At which biaxial strain in the (010) plane does the density of WMo3N2 (C2/m) reach 11.61 g/cm³, within 0.03 g/cm³? Answered by SevenNet-l3i5 calculations in SevenNet. Only -2, -1, 0, +1 and +2 % are available as settings.

Run 1, at 0 %, gives 11.34 g/cm³. The result so far is too low, and stretching a crystal usually lowers its density. −1 % is therefore next and gives 11.47 g/cm³. A straight line through the last two runs reaches the target near −2.1 %. The nearest available setting is −2 %, which gives 11.61 g/cm³. This lies within tolerance. No further runs are needed.